Using PBEsol in the unnamed code, we search for the biaxial strain in the (010) plane at which the density of PbF2 (Pnma) lies within 0.01 g/cm³ of 8.63 g/cm³. The setting cannot be varied freely here, because results can be obtained at -1, -0.5, 0, +0.5 and +1 % and at no other values.

Our first run is made at +0.5 %, and it gives 8.53 g/cm³. At this stage the value is too low. It is known that stretching a crystal usually lowers its density, and so the setting -0.5 % should bring the value closer to the target. The run gives 8.63 g/cm³. The result is within the tolerance of the target, so we stop here, having made two runs.